**Finding the strain along [010] under uniaxial stress that gives Ni2PdPtGe4 (Pm) a set volume per atom**

PBEsol calculations in VASP 6.6.1 are used to find the strain along [010] under uniaxial stress at which Ni2PdPtGe4 (Pm) has a volume per atom of 14.570 Å³, to within 0.005 Å³. Calculations can be done at -3.6, -2.4, -1.2 and 0 % only.

The first run, at 0 %, gives 14.665 Å³. So far the result is too high. Because stretching a crystal usually gives it more volume, the search moves to -2.4 %. The result there is 14.592 Å³. Drawing a straight line through the last two results gives about -3.1 %. -3.6 % is the nearest setting and yields 14.570 Å³. That is near enough to 14.570 Å³, so the search ends after three runs.